### Matching a wanted effective hole mass within crystals of four elements

The effective hole mass should be 0.27 mₑ, within 0.05 mₑ. Candidates: 11 crystals of four elements, calculated in turn with LDA in VASP. Known minimum direct gaps of the candidates, from earlier calculations:

| candidate | minimum direct gap (eV) |
|---|---|
| TaPb2BiO6 (I4/m) | 1.7 |
| Sc2ZnSe2S2 (Cmm2) | 1.9 |
| Ba2ScTaO6 (P4/mmm) | 1.0 |
| KTlH4N2 (Pm) | 1.4 |
| VAlPb2O6 (Amm2) | 1.1 |
| YAlGa2N4 (Pm) | 2.2 |
| Al4Sb2AsP (Ama2) | 0.8 |
| Mg4TeSe2S (Amm2) | 1.6 |
| ScAl2InAs4 (P3m1) | 1.0 |
| ZrSn2Pb3O9 (P4/mmm) | 2.5 |
| TaAlPb2O6 (P4/mmm) | 1.3 |

Earlier results for crystals of four elements show that those with a larger minimum direct gap mostly have a larger effective hole mass. This guides the choice of the next candidate.

The first candidate is KTlH4N2. Its effective hole mass comes out as 0.53 mₑ. Above target. Next is VAlPb2O6, with a smaller minimum direct gap of 1.1 eV: 0.41 mₑ. From the last two results on a straight line, the target lies at about 0.8 eV in minimum direct gap. The run on Al4Sb2AsP (0.8 eV) gives 0.23 mₑ. This crystal meets the target within the tolerance. The search stops here.